# Matching a set change in volume per atom across point defects in crystals that contain selenium

The target is a change in volume per atom of 1.900 %, within 0.200 %. The candidates are 9 point defects in crystals that contain selenium. One candidate at a time is calculated with PBE+D3(BJ) in the unnamed code. The table below lists one value per candidate. That value is the distance to the site's neighbours, taken from earlier calculations.

| candidate | crystal structure | defect | mean distance to neighbours (Å) |
|---|---|---|---|
| Ga3InTeSe3 | P3m1 | Al-doped, cell of 32 atoms | 2.475 |
| SnSeS | P2/m | P-doped, cell of 24 atoms | 2.605 |
| Mo3TeSeS4 | Cm | P-doped, cell of 45 atoms | 2.412 |
| NbMoSe2S2 | P-6m2 | 12.5% Bi | 2.869 |
| Al4Se3S | P3m1 | Zn-doped, cell of 32 atoms | 2.459 |
| Zr2TeSe2S | P3m1 | I-doped, cell of 48 atoms | 2.957 |
| GaIn3Se4 | P3m1 | P-doped, cell of 32 atoms | 2.503 |
| ScSbTeSe2 | R3m | Br-doped, cell of 35 atoms | 2.761 |
| GeSnSe4 | P-3m1 | Al-doped, cell of 24 atoms | 2.586 |

Earlier results for point defects in crystals that contain selenium show a trend. Those with a larger distance to the site's neighbours mostly have a larger change in volume per atom. This guides the choice of candidate.

The first candidate is NbMoSe2S2 with 12.5% Bi. Its change in volume per atom comes out as 2.347 %.

This is above the target. The next candidate should have a smaller distance to the site's neighbours. The choice is P-doped SnSeS (2.605 Å), which gives -3.546 %.

The value is too low. The search moves to a larger distance to the site's neighbours. For Br-doped ScSbTeSe2, with 2.761 Å, the result is -0.490 %.

No match was found. For the wanted crystal, the distance to the site's neighbours should lie between 2.761 Å and 2.869 Å. This follows from the results so far and from the rule that guided the search. No candidate left untried falls between these values. The result nearest to this range was that of NbMoSe2S2 with 12.5% Bi, at 2.347 %.